**The Debye temperature across crystals that contain barium and the crystal closest to a target**

Out of 12 crystals that contain barium, we want the one with a Debye temperature of 277 K, within 10 K. Candidates are calculated in turn with PET-OMAD-S, using UPET 0.3.1. For all candidates the mean atomic mass is known in advance:

```
candidate      structure  mean atomic mass (u)
BaHfInGe2           Cmmm                   115
Ba2Mg4BiAs3           Cm                    81
BaAlSiH             P3m1                    48
BaSiGe               R3m                    79
Ba3Se2S             Immm                   100
Ba2VInO6          P4/mmm                    54
BaO            rock salt                    77
Ba4TeSe3           Pm-3m                   114
BaNaSi4             P2/m                    45
BaTiO3               R3m                    47
BaO          zinc blende                    77
Ba2TeSe           P4/mmm                   120
```

We can use what is known for crystals that contain barium. In earlier results, those with a higher mean atomic mass mostly had a lower Debye temperature, so that is how we pick. Starting with Ba2TeSe, we get 183 K. The result falls short, so we pick Ba3Se2S, whose mean atomic mass is lower at 100 u. We get 214 K. Drawing a line through the last two points, the target sits near a mean atomic mass of 59 u. Ba2VInO6 comes closest with 54 u and gives 479 K. The linear estimate from the last two results is a mean atomic mass of about 89 u. Of those left, Ba2Mg4BiAs3 is nearest at 81 u: 263 K. Fit a straight line to the last two results and the target falls at a mean atomic mass of roughly 79 u. We take BaSiGe, with 79 u, and get 272 K. So this crystal is the one we were looking for.